**Finding the thickness of a film with (010) faces at which Si3Ge3SnC (Cm) reaches a chosen surface energy**

This part asks at which thickness of a film with (010) faces the surface energy of Si3Ge3SnC (Cm) comes to 1.101 J/m², with a tolerance of 0.010 J/m². To answer this, calculations were run with PBEsol in Quantum ESPRESSO. It should be kept in mind that runs are possible only at 3.8, 5.8, 7.7 and 9.6 Å.

The search starts at 3.8 Å, where the result is 0.891 J/m². Since the first result was too low and it came from the setting at the very end of the range, the search had to move in the only direction left. This led to 5.8 Å, which gave 1.101 J/m². This is within the tolerance of the target, so the search ends here.